Calculations with PET-OMat-S in UPET 0.3.1 are used to determine the pressure at which the lattice parameter b of TaSO (Pmn2_1) equals 5.529 Å, within a tolerance of 0.004 Å. Each run must use one of the following settings: 0, 1.5, 3 and 6 GPa.

We begin at 0 GPa and obtain 5.618 Å.

It is known that pressure usually shortens the lattice parameters. With the present value too high, the search therefore continues with 3 GPa, and the result is 5.571 Å.

A linear estimate from the last two runs places the target near 5.7 GPa. We therefore run at 6 GPa, the closest setting available, and obtain 5.531 Å.

This agrees with the target of 5.529 Å within the tolerance, which concludes the search after three runs.

A complete list of the runs, given in the order in which they were performed, appears in the table below.

<table>
<tr><th>pressure (GPa)</th><th>b (Å)</th></tr>
<tr><td>0</td><td>5.618</td></tr>
<tr><td>3</td><td>5.571</td></tr>
<tr><td>6</td><td>5.531</td></tr>
</table>